Among 16 crystals of two elements, I searched for one with a density of 10.5 g/cm³, to within 0.5 g/cm³, calculating candidates one by one with PBE in VASP 6.6.1. Each candidate is listed with its mean atomic mass, known beforehand.

```
candidate,structure,mean atomic mass (u)
PtSn2,fluorite,144.17
Ta5C,P-6m2,152.79
Pt9Ge8,P1,137.46
Ta5Ru,P4/mmm,167.64
Be3Te4,P-42m,76.78
LiZn2,I4_1/amd,45.90
MgBe,CsCl type,16.66
GaAs,Pmmm,72.32
Si2O,Ama2,24.06
MnH5,R-3m,10.00
Ge2As3,P4/mmm,74.01
Ta3As4,Im-3m,120.36
Zr3S2,I-4m2,67.56
HfB3,R-3c,52.73
ZrS,CsCl type,61.64
TiC,P-6m2,29.94
```

I rely on a trend seen in earlier results for crystals of two elements: those with a higher mean atomic mass mostly have a higher density.

The first candidate is ZrS, and its density comes out as 6.1 g/cm³. That is too low, so I take a crystal with a higher mean atomic mass: Pt9Ge8, with 137.46 u. It gives 12.7 g/cm³. Going by a straight line through the last two results, the target lies near a mean atomic mass of 112.19 u. The closest remaining candidate is Ta3As4, at 120.36 u, which gives 10.8 g/cm³. I stopped here, since this crystal fits the target of 10.5 g/cm³.